A step-by-step screen of crystals of the CsCl type for a wanted lattice parameter a

Here we search among 14 crystals of the CsCl type for a crystal with a lattice parameter a of 3.215 Å, give or take 0.010 Å. Each candidate is calculated separately with PBEsol in CP2K 2026.2. Before calculating anything, we collect the known mean atomic mass of every candidate in a table.

```
candidate  mean atomic mass (u)
TaMo                     138.45
TiZn                      56.62
TlBi                     206.68
ZnAg                      86.62
MnZn                      60.16
TiMo                      71.91
GaFe                      62.78
GaRu                      85.40
HfRu                     139.78
FeSi                      41.97
NiSn                      88.70
MnPd                      80.68
GaAg                      88.80
ZrCu                      77.39
```

Earlier work on crystals of the CsCl type shows a trend that helps here, since a higher mean atomic mass tends to come with a larger lattice parameter a. Following this trend, we can pick the next candidate more sensibly. The first candidate is MnZn, and the calculation gives a lattice parameter a of 2.966 Å. The result is too low. Following our rule, we turn to GaAg, which has a higher mean atomic mass of 88.80 u, and obtain 3.239 Å. Estimate by straight line: mean atomic mass ≈ 86.28 u. Next ZnAg (86.62 u): 3.123 Å. This is too low, so we next try a crystal with a higher mean atomic mass: NiSn, whose mean atomic mass is 88.70 u. It gives 3.215 Å. So this is the crystal we were looking for, with a result close enough to 3.215 Å. The search took four runs.